At what pressure does the lattice parameter c of In3Te2S (I4/mmm) equal 17.6209 Å to within 0.0300 Å? This is determined by PBEsol calculations in the unnamed plane-wave code. Calculations are available only at the following settings: 0, 1.5, 3 and 6 GPa.

A first calculation at 0 GPa returns 17.9958 Å. Present result: too high. Relevant relation: pressure usually shortens the lattice parameters. Next setting: 1.5 GPa. Result at 1.5 GPa: 17.8032 Å. A straight line through the two most recent runs puts the target at roughly 2.9 GPa. The next run uses 3 GPa, the closest possible setting, and yields 17.6342 Å. With this result the target of 17.6209 Å is reached within the tolerance, and the search stops.